The pressure at which MgGa2O4 (spinel) attains a specified band gap

The band gap of MgGa2O4 (spinel) is to be brought to 5.083 eV, within 0.010 eV, by adjusting the pressure. All runs use HSE06@PBE in GPAW. The crystal structures had been relaxed beforehand with PBEsol. Only the settings 0, 1.5, 3 and 6 GPa are accessible to the calculations.

Starting at 0 GPa, the value obtained is 5.004 eV. An extreme setting was used for the first run, and the resulting value fell short of the target. The remaining settings all lie on one side of it. Of these, 1.5 GPa came next and gave 5.081 eV. This meets the target within the tolerance. The search concludes after two runs.